This search aimed to find the pressure that brings the minimum direct gap of ScGa2InO6 (R3) to 3.102 eV, within 0.020 eV. All runs used PBEsol in VASP 6.6.1. Only the settings 0, 3, 6 and 12 GPa were available for the runs.

A first run was made at 6 GPa and gave 3.193 eV.

Too high. With only one point the direction was unclear, so we ran a second calculation at 12 GPa, which gave 3.364 eV.

A straight line through the last two runs reached the target at about 2.8 GPa. The nearest available setting was 3 GPa, which gave 3.089 eV.

This was close enough to 3.102 eV, which ended the search after three runs.